# Transverse speed of sound among crystals of space group R-3m that contain mercury

The aim is to identify, among 8 crystals of space group R-3m that contain mercury, a crystal whose transverse speed of sound is 1.764 km/s within 0.030 km/s. Calculations with MACE-MPA-0 in MACE are performed on one candidate at a time.

The table below gives the mean atomic mass, known in advance, for every candidate.

```json
[
  {"candidate": "CaLi4HgSn2", "mean atomic mass (u)": 63.2},
  {"candidate": "Zn2HgO3", "mean atomic mass (u)": 63.2},
  {"candidate": "HgPb2B2O6", "mean atomic mass (u)": 66.6},
  {"candidate": "LuYHg6", "mean atomic mass (u)": 183.4},
  {"candidate": "Y4CdAgHg2", "mean atomic mass (u)": 122.1},
  {"candidate": "Li4HgP2", "mean atomic mass (u)": 41.5},
  {"candidate": "Hg2SeS", "mean atomic mass (u)": 128.1},
  {"candidate": "Y4GaAgHg2", "mean atomic mass (u)": 116.8}
]
```

Among crystals of space group R-3m that contain mercury, previous calculations indicate that a higher mean atomic mass generally accompanies a lower transverse speed of sound. The search is directed accordingly.

Starting with Li4HgP2, the calculated transverse speed of sound amounts to 2.291 km/s.

This result is too high, so a crystal with a higher mean atomic mass is taken next: Y4GaAgHg2, whose mean atomic mass is 116.8 u. It gives 1.771 km/s.

The result matches the target of 1.764 km/s, so this crystal is the one sought, found after two runs.